My question here is which of 13 crystals of space group Cm reaches an effective electron mass of 0.096 mₑ, with a tolerance of 0.020 mₑ. I answered it by calculating candidates one after another with LDA in CP2K. The atomic positions and cell shapes are those obtained by an earlier relaxation with PBEsol.

From earlier calculations, the minimum direct gap of each candidate is already known. I list these values in the following table.

| candidate | minimum direct gap (eV) |
|---|---|
| Cs4P2S5 | 2.08 |
| AlIn2N3 | 0.64 |
| YSc2Ga3N6 | 1.45 |
| ScGa2In3N6 | 0.83 |
| AlGaO3 | 3.21 |
| Sc2Al3GaN6 | 3.16 |
| Y3Sc2GaN6 | 0.77 |
| YSc2Al3N6 | 1.20 |
| YSc2In3N6 | 1.41 |
| Sc2GaIn3N6 | 1.32 |
| Mg3CdO4 | 1.39 |
| ScZn2Al3O8 | 2.49 |
| AlGa5As3P3 | 0.88 |

In earlier results for crystals of space group Cm, the minimum direct gap and the effective electron mass have mostly risen together, a larger minimum direct gap going with a larger effective electron mass. I follow this trend in picking the next candidate.

A first calculation, for Mg3CdO4, gives 0.276 mₑ. This is too high, so I turned to a crystal with a smaller minimum direct gap: Y3Sc2GaN6, whose minimum direct gap is 0.77 eV. It gives 0.225 mₑ. Too high. The next choice is therefore AlIn2N3, with a smaller minimum direct gap of 0.64 eV. Its result is 0.102 mₑ. This is the crystal I was looking for, so the search ends here, after three runs.